Which of 8 crystals of space group C2 has a minimum direct gap of 2.7 eV within 0.1 eV? Minimum direct gap is calculated one candidate at a time with r2SCAN+D3(BJ)-ATM in the unnamed code.

From previous calculations, the candidates have the following formation energies:

```
candidate   formation energy (eV/atom)
In2Au2SeS3                      −0.472
Li2In2SeS3                      −1.155
In2Ag2SeS3                      −0.594
Li3AlGa2S6                      −1.119
In2Cu2SeS3                      −0.653
Bi4S3O3                         −0.796
As4S3O3                         −0.674
P4S3O3                          −0.826
```

Earlier results for crystals of space group C2 show that a higher formation energy mostly goes with a smaller minimum direct gap. This guides the choice of candidates. Starting with In2Au2SeS3: minimum direct gap 1.8 eV. Below the target, so a lower formation energy is tried next. As4S3O3, at −0.674 eV/atom, gives 2.8 eV. Close enough to 2.7 eV, so this is the crystal sought.